Using PBEsol in CP2K, we calculate the elastic constant C13 of 13 crystals of space group P6/mmm one by one until one reaches 112 GPa within 9 GPa.

The table below lists the volume per atom of every candidate from earlier calculations.

```
candidate  volume per atom (Å³)
WB2                        8.66
VB2                        7.71
Hf                        21.67
YB2                       11.89
MoB2                       8.66
SrIn2                     29.47
Zr                        22.64
YAg2                      21.19
NbB2                       9.13
Ta                        18.06
In                        26.57
SrGa2                     25.18
Ti                        16.62
```

The search draws on earlier results for crystals of space group P6/mmm, in which the elastic constant C13 is mostly lower where the volume per atom is larger. NbB2 comes first and gives 195 GPa. Too high. The next candidate, Ti, has a larger volume per atom (16.62 Å³) and yields 60 GPa. A linear estimate from the last two results suggests a volume per atom of about 13.73 Å³. Among those left, YB2 is closest with 11.89 Å³. Its result is 85 GPa. The screening stops at this point. For the target of 112 GPa, the results so far and the guiding rule call for a volume per atom between 9.13 Å³ and 11.89 Å³. None of the candidates still untried lies in that interval. Of the crystals computed, YB2 comes closest, with 85 GPa.